**Selecting from crystals of space group P-1 by formation energy**

PBE+D3(BJ) calculations in GPAW 26.7.0, one candidate at a time, are used to find which of 13 crystals of space group P-1 has a formation energy of -0.97 eV/atom to within 0.07 eV/atom. Known mean nearest-neighbour distances of the candidates, from earlier calculations:

<table>
<tr><th>candidate</th><th>mean nearest-neighbour distance (Å)</th></tr>
<tr><td>MnS2</td><td>2.22</td></tr>
<tr><td>MnReS4</td><td>2.28</td></tr>
<tr><td>SbI3F8</td><td>2.01</td></tr>
<tr><td>SbPF10</td><td>1.74</td></tr>
<tr><td>LiAgAu2Br8</td><td>2.54</td></tr>
<tr><td>VAsO5</td><td>1.68</td></tr>
<tr><td>In4P3Cl3</td><td>2.54</td></tr>
<tr><td>BiPF10</td><td>1.79</td></tr>
<tr><td>Ti2NbSnS8</td><td>2.45</td></tr>
<tr><td>As2S3</td><td>2.28</td></tr>
<tr><td>Sn3Se4S2</td><td>2.64</td></tr>
<tr><td>NbSeSBr2</td><td>2.46</td></tr>
<tr><td>AsPF10</td><td>1.69</td></tr>
</table>

In earlier results for crystals of space group P-1, mean nearest-neighbour distance and formation energy mostly rise together: a larger mean nearest-neighbour distance goes with a higher formation energy. The next candidate is chosen on that basis.

1. Run 1, LiAgAu2Br8: -0.61 eV/atom.
2. Too high, so a crystal with a smaller mean nearest-neighbour distance is next: Ti2NbSnS8 (mean nearest-neighbour distance 2.45 Å). It gives -1.07 eV/atom.
3. A linear estimate puts the target at a mean nearest-neighbour distance of about 2.47 Å. NbSeSBr2 comes nearest with 2.46 Å and yields -0.97 eV/atom.

That is within the tolerance around the target of -0.97 eV/atom, so this crystal is the answer. The search took three runs.